Among 12 crystals that contain indium, one was sought whose shear modulus came to 23.6 GPa, to within 2.0 GPa. The candidates were calculated one by one with PET-MAD-S 1.6, using UPET. For each candidate, the formation energy was available from previous calculations, as the table shows.

```
candidate,formation energy (eV/atom)
ScAlIn4N6 (Cm),-0.63
La3InC (Pm-3m),-0.50
InCuSe2 (Pmn2_1),-0.50
Al2In4As5P (P3m1),-0.43
NaIn3 (Cu3Au type),-0.17
In3SbP2 (C222),-0.28
Zr3HfIn6Au6 (I-42m),-0.36
AlIn2As2P (Cm),-0.46
InCuSe2 (P3m1),-0.49
Al2In8Sb3AsP6 (Pm),-0.31
In8Sb3As2P3 (P3m1),-0.27
AlGa4InN6 (P3m1),-0.69
```

For crystals that contain indium, earlier work had found that the shear modulus tended to be lower when the formation energy was higher. This served as a guide in choosing candidates.

1. The search began with Al2In4As5P, which gave 30.5 GPa.
2. This was too high, so a crystal with a higher formation energy was taken next: Zr3HfIn6Au6, whose formation energy was -0.36 eV/atom. It gave 30.8 GPa.
3. Against expectation, the result for Zr3HfIn6Au6 lay further from the target, showing that the formation energy was not all that counted. Further candidates followed. Since the result was too high, the search moved to Al2In8Sb3AsP6, a crystal with a higher formation energy of -0.31 eV/atom. Its value was 26.8 GPa.
4. A linear estimate from the last two results placed the target near a formation energy of -0.27 eV/atom. The closest remaining candidate was In8Sb3As2P3, with -0.27 eV/atom, which gave 24.5 GPa.

This crystal was therefore the one sought, and the search ended after four runs.